# FeC5O5 (C2/c): band gap against pressure

Runs with SOGGA in VASP 6.6.1 are used to find the pressure at which FeC5O5 (C2/c) reaches a band gap of 3.44 eV. A deviation of up to 0.01 eV is accepted. Before these calculations, the structures had been relaxed with r2SCAN+D3(BJ). The runs are limited to 0, 2, 4 and 6 GPa.

The first run, at 0 GPa, gives 3.62 eV. The first run at an extreme setting gave a value that was too high. This leaves settings on one side only. We therefore try 2 GPa. The result is 3.51 eV. A straight line through the two latest points suggests 3.3 GPa. Running at 4 GPa, as close as the settings allow, gives 3.45 eV. This is within the tolerance of the target, 3.44 eV. The search ends here, after three runs.

The runs appear below in the order in which they were carried out.

```
pressure (GPa),band gap (eV)
0,3.62
2,3.51
4,3.45
```